I am searching 10 crystals that contain gallium for a band gap of 0.40 eV, within 0.03 eV, calculating one candidate at a time with PBEsol in VASP.

I collected the mean nearest-neighbour distance of the candidates from earlier calculations:

```
candidate     structure  mean nearest-neighbour distance (Å)
Ga2In2Bi3P         Pmm2                                2.618
LiGa2Sn         Heusler                                2.962
Sc4Al2GaInN8       Cmmm                                2.107
Al2Ga2Sb3As        Fmm2                                2.544
LiGaF4            P-43m                                1.801
AlGaSe3             R3c                                2.518
Ti4Ga2CN          P-3m1                                2.252
AlGaAu             P4mm                                2.548
AlGaIn6As8           Pm                                2.566
GaInS3              R32                                2.474
```

Previous results for crystals that contain gallium link a larger mean nearest-neighbour distance with a smaller band gap in most cases, and I choose the next candidate with that in mind.

1. I started with Al2Ga2Sb3As and got 0.28 eV.
2. Below target. Next candidate: AlGaSe3, mean nearest-neighbour distance 2.518 Å, which is smaller. It gives 0.18 eV.
3. With AlGaSe3 the result got further from the target, so the mean nearest-neighbour distance alone does not decide it. To bring the value up I chose GaInS3, whose mean nearest-neighbour distance of 2.474 Å is smaller. Its result is 0.39 eV.

The result for GaInS3, 0.39 eV, is close enough to 0.40 eV. That took three runs.